It was to be found at which biaxial strain in the (001) plane the volume per atom of WMo (Cmme) comes to 16.170 Å³, within 0.006 Å³. For this, calculations were run with SevenNet-0 in SevenNet. Runs can only be carried out at the following settings: -1.6, -0.8, 0, +0.8 and +1.6 %.

The first run, at 0 %, gave 16.130 Å³. Because the result so far was too low and stretching a crystal usually gives it more volume, +0.8 % was chosen next. It gave 16.158 Å³. The direction was right but the step too short, so the search went on to +1.6 %, which gave 16.173 Å³. This agrees with the target of 16.170 Å³ within the tolerance. In total, three runs were made.